Our goal was a lattice parameter c of 53.9303 Å, within 0.0300 Å, for Si6SnC7 (R3m). The question was which pressure gave this, and we found out by calculation with PBE in VASP 6.6.1. We could only run calculations at 0, 2, 4 and 8 GPa, so we limited the search to these settings.

As a starting point we chose 4 GPa. The result was 54.2701 Å.

At this point the value was too high. We knew that pressure usually shortens the lattice parameters, so we chose 8 GPa as the next setting, on the side that this pointed to. It gave 53.9510 Å. Since this was close enough to the target of 53.9303 Å, no further runs were needed.